## Which pressure sets the minimum direct gap of Y2Sc3AlN6 (C2/m) to a given value

Target: minimum direct gap of Y2Sc3AlN6 (C2/m) equal to 1.40 eV within 0.01 eV, varying pressure. Method r2SCAN, code unnamed. There are no runs outside 0, 5, 10 and 15 GPa, so intermediate settings cannot be checked.

At 0 GPa the result is 1.46 eV.

Result of the first run is too high, and it was taken at the outermost setting. The search therefore continues on the only side left, with 5 GPa, giving 1.40 eV.

This meets the target within the tolerance. Total: two runs.